## Mg2SiGeN4 (I-4): finding the pressure for a given density

The task is to find the pressure at which Mg2SiGeN4 (I-4) has a density of 3.822 g/cm³, within 0.010 g/cm³. The runs use PBE in GPAW. The set of possible settings is fixed. It consists of 0, 2.5, 5 and 10 GPa.

First run: 0 GPa, giving 3.712 g/cm³. Because pressure raises the density and the current value is too low, the next setting to try is 2.5 GPa. This yields 3.768 g/cm³. By a linear estimate the target lies near 4.9 GPa. The nearest setting available is 5 GPa. Result: 3.823 g/cm³. That meets the tolerance, and the search stops after three runs.